Task: among 11 crystals of space group P6/mmm, find one with a longitudinal speed of sound of 4.651 km/s, within 0.200 km/s. Method: r2SCAN. Program: the unnamed code. One candidate per run.

Earlier calculations give the mean nearest-neighbour distance of each candidate. The table lists them.

```
candidate  mean nearest-neighbour distance (Å)
ThLaAg4                                 2.9694
CoSn                                    2.5896
LaAg2                                   2.9593
MgB2                                    2.0121
HfNbB4                                  2.0260
LaRu3B2                                 2.3446
LaAg3B2                                 2.4794
IrSn                                    2.7275
LaCu2                                   2.7040
Mn3CdGe2                                2.5534
Sc                                      3.0556
```

Among crystals of space group P6/mmm, a larger mean nearest-neighbour distance mostly goes with a lower longitudinal speed of sound, according to earlier results. We use this to choose the next candidate.

1. The first candidate, ThLaAg4, gives 3.278 km/s.
2. Below the target. Next candidate: IrSn, with a smaller mean nearest-neighbour distance of 2.7275 Å. Result: 4.710 km/s.

This is the crystal we were looking for. No further candidate is needed.